Selecting one of the crystals of four elements by its minimum direct gap

The search covered 13 crystals of four elements, and the aim was a minimum direct gap of 1.84 eV, within 0.06 eV. The minimum direct gap was obtained for each candidate in turn with AM05 in VASP 6.6.1. For each candidate, the formation energy was available from previous calculations, as the table shows.

| candidate | formation energy (eV/atom) |
|---|---|
| Al4CdAs4S (R3m) | -0.4487 |
| LiInSeS (I2_12_12_1) | -0.8680 |
| K2VAgTe4 (Fddd) | -0.5321 |
| Al3GaAs2P2 (R3m) | -0.4354 |
| Mg2Ag2CS (P4mm) | 0.1810 |
| SrPbPBr (Pmm2) | -0.7580 |
| CaZnPI (R3m) | -0.9153 |
| Al4CdAs4Te (R3m) | -0.3447 |
| AlGaInP3 (P3m1) | -0.3568 |
| Ti4PdPt3Ge4 (P-43m) | -0.8168 |
| Na2LiCuSe2 (P-6m2) | -0.8189 |
| Al2Ga2InAs5 (Imm2) | -0.3207 |
| Ga3CuP2Te2 (P-4m2) | -0.2909 |

Among crystals of four elements, a higher formation energy had mostly gone with a smaller minimum direct gap in earlier results. The choice of candidates followed this trend.

1. Starting with Al4CdAs4S, the calculation gave 1.50 eV.
2. Since the result was too low, the search moved to K2VAgTe4, a crystal with a lower formation energy of -0.5321 eV/atom. Its value was 0.69 eV.
3. The result for K2VAgTe4 moved away from the target, against the rule of thumb, so the formation energy was not all that counted. The search went on. As the value was below the target, CaZnPI was calculated next, having a lower formation energy, -0.9153 eV/atom. It gave 1.86 eV.

This crystal matched the target, and the search was complete after three runs.